The question here: at what biaxial strain in the (11-20) plane does the density of ScAlN2 (R-3m) reach 4.06 g/cm³, within 0.01 g/cm³? We answer it with vdW-DF-cx calculations in SIESTA 5.4.2. Only the settings -1, 0, +1 and +2 % can actually be computed here.

We start at +1 % and get 4.13 g/cm³.

We are too high at the moment. Recall that stretching a crystal usually lowers its density. Following that, we try +2 % next, which gives 4.06 g/cm³.

That is within the tolerance, so the search ends here after two runs.